The aim was to identify, among 12 crystals of space group I4_1/amd, a crystal whose minimum direct gap is 2.38 eV to within 0.20 eV, with each candidate calculated in turn by r2SCAN+D3(BJ) in the unnamed plane-wave code. Table entries below give the formation energy of each candidate as known from earlier calculations.

```
candidate,formation energy (eV/atom)
ZrSiO4,-3.461
HfSiSe4,-0.851
TaBO4,-2.955
ZrSe2,-1.429
HfSiS4,-1.254
TiO2,-3.342
PaYO4,-4.065
HfSiO4,-3.488
NbBO4,-2.821
BSbO4,-1.841
ThGeO4,-3.045
HfO2,-3.785
```

The choice among the candidates is guided by earlier results for crystals of space group I4_1/amd, in which a higher formation energy mostly came with a smaller minimum direct gap. The first candidate is ThGeO4, with a calculated minimum direct gap of 4.90 eV. Being too high, this led us to a candidate with a higher formation energy, namely ZrSe2 (−1.429 eV/atom), for which the calculation gives 0.44 eV. On a linear estimate, the target should be met at a formation energy near −2.132 eV/atom. BSbO4, with a formation energy of −1.841 eV/atom, is the nearest of the remaining crystals and gives 2.54 eV. As this value agrees with 2.38 eV within the tolerance, this is the crystal sought, and the search ends here.